The task was to determine at which strain along [010] under uniaxial stress ZnAl6SnN8 (Pm) has a volume per atom of 11.414 Å³ to within 0.010 Å³. I answered it with SevenNet-l3i5 runs in SevenNet. I can only run calculations at the following settings: -4.5, -3, -1.5 and 0 %.

Starting point: -3 %, result 11.237 Å³. So far the result is too low. It is known that stretching a crystal usually gives it more volume. On that basis I continued with 0 %, which gave 11.415 Å³. The result lies within the tolerance of the target, so no further runs are needed. By interpolation between the runs, the value would equal 11.414 Å³ at about -0.02 %.